This entry records a search for the pressure at which ZnHgS2 (P6_3mc) has a volume per atom of 21.2 Å³, to within 0.1 Å³. All runs use Stillinger-Weber in LAMMPS 22 Jul 2025. The accessible settings are limited to 0, 1.5, 3 and 4.5 GPa, and the answer is therefore confined to these values.

The series began at 0 GPa, with a result of 22.3 Å³.

Given that pressure lowers the volume per atom, a value that is too high indicates on which side the next setting should lie. Accordingly, 3 GPa was chosen and gave 21.6 Å³.

A straight line through the last two runs reaches the target at about 4.7 GPa. The nearest available setting, 4.5 GPa, gave 21.3 Å³.

This result falls within the accepted tolerance around the target of 21.2 Å³. No further setting was tested.